The aim is to find the biaxial strain in the (0001) plane that brings the volume per atom of Ca2AsCl (P3m1) to 30.48 Å³ within 0.09 Å³, using PET-MAD-S 1.6 calculations performed in UPET. The available runs are restricted to the settings -1.5, 0, +1.5 and +3 %.

The search starts at 0 %, where the result is 29.94 Å³. The last value was too low. Because stretching a crystal usually gives it more volume, the search continued at +3 %, where the value is 31.07 Å³. The last two results, joined by a straight line, reach the target at roughly +1.4 %. At +1.5 %, the nearest available setting, the result is 30.52 Å³. The value is within the tolerance of the target, so the search stops here, after three runs in total.

Listed in chronological order, the runs were as follows.

| strain (%) | volume per atom (Å³) |
|---|---|
| 0 | 29.94 |
| 3 | 31.07 |
| 1.5 | 30.52 |